The question is which of 13 crystals that contain germanium has a density of 6.9 g/cm³ within 0.2 g/cm³. To answer it, we calculate the density with PBEsol in the unnamed code, taking the candidates one by one. As a guide, the following table gives the known mean atomic mass of each candidate.

| candidate | mean atomic mass (u) |
|---|---|
| Ni2Si2Ge (I4/mmm) | 49 |
| ZrGe2O6 (P-31m) | 37 |
| Fe3Ge2 (P-6m2) | 63 |
| Ni4SiGe (P-6m2) | 56 |
| TiPtSiGe (Pmn2_1) | 86 |
| ZnCuAgGeS4 (I-4) | 55 |
| Ti2SiGeO8 (Immm) | 27 |
| CaMgSi2Ge2 (R3m) | 44 |
| Pt2Ge (I4/mmm) | 154 |
| ZnCuGe2O6 (R3) | 37 |
| Zn2Ge (cubic Laves) | 68 |
| GeB (Iba2) | 42 |
| Si3GeO8 (Pmm2) | 24 |

Within crystals that contain germanium, earlier results show that a higher density is mostly found together with a higher mean atomic mass, and we let this guide the choice.

1. Beginning with Si3GeO8, we find a density of 4.8 g/cm³.
2. As the last result is too low, we pick CaMgSi2Ge2, whose mean atomic mass of 44 u is higher, and find 3.5 g/cm³.
3. Contrary to the rule of thumb, CaMgSi2Ge2 took us further from the target, which shows that the mean atomic mass does not decide everything. The search goes on. Since the value is too low, the search turns to a higher mean atomic mass, choosing Zn2Ge (68 u). It gives 7.0 g/cm³.

The result lies close enough to the target of 6.9 g/cm³, and this crystal is therefore the one sought.